We searched for the strain along [0001] under uniaxial stress that brought the band gap of MgAlInO4 (R3m) to 2.58 eV, within 0.01 eV, using PBEsol calculations performed with Quantum ESPRESSO 7.5. The grid of settings comprised -2.4, -1.2, 0, +1.2 and +2.4 % only.

Starting at -1.2 %, we obtained 2.63 eV. Since the value was above the target and one run gave no indication of direction, a second calculation was performed at +1.2 %, yielding 2.54 eV.

The straight line through the previous two runs crossed the target at about +0.1 %. At 0 %, the setting nearest to this, the value was 2.58 eV. The result met the target of 2.58 eV within the tolerance, so no further runs were made.